Goal: a volume per atom of 11.21 Å³ (tolerance 0.02 Å³) for MnCoNi6 (P4/mmm), by adjusting the biaxial strain in the (001) plane. Method: PET-OMat-S in UPET. I can only run calculations at the following settings: -1.6, -0.8, 0, +0.8 and +1.6 %.

The first run, at 0 %, gave 11.07 Å³. So far the result is too low. It is known that stretching a crystal usually gives it more volume. On that basis I continued with +0.8 %, which gave 11.15 Å³. From a straight line through the last two runs I expected the target near +1.40 %. The run at +1.6 %, the nearest setting, gave 11.21 Å³. The result lies within the tolerance of the target, so no further runs are needed.